At which biaxial strain in the (001) plane does the mean nearest-neighbour distance of MgGeO3 (C2/m) come to 1.828 Å, within 0.001 Å? I used MACE-MPA-0 calculations in MACE 0.3.16 to find out. Calculations are possible at -2, -1, 0, +1 and +2 % only, and at no other setting.

I started at 0 %, which gives 1.821 Å. So far the value is too low. Since stretching a crystal usually moves its atoms apart, I moved to +2 %, which gives 1.828 Å. With this result the search is finished, after two runs in total.